# Tuning the mean nearest-neighbour distance of CO2 (P4_12_12) through the thickness of a film with (001) faces

We want to know the thickness of a film with (001) faces for which the mean nearest-neighbour distance of CO2 (P4_12_12) comes to 1.339 Å within 0.003 Å. Calculations with PBE, carried out in the unnamed plane-wave code, will tell us. You are limited to the settings 4.2, 7.1, 9.9 and 12.7 Å, and no runs can be made at values in between.

A first run at 7.1 Å gives a value of 1.324 Å. The value lies below the target. Since one run does not show the direction, we try 4.2 Å next, which gives 1.297 Å. The direction was wrong, so we move to the other side, to 9.9 Å. The result is 1.339 Å. This meets the target of 1.339 Å within the tolerance, and the search is complete.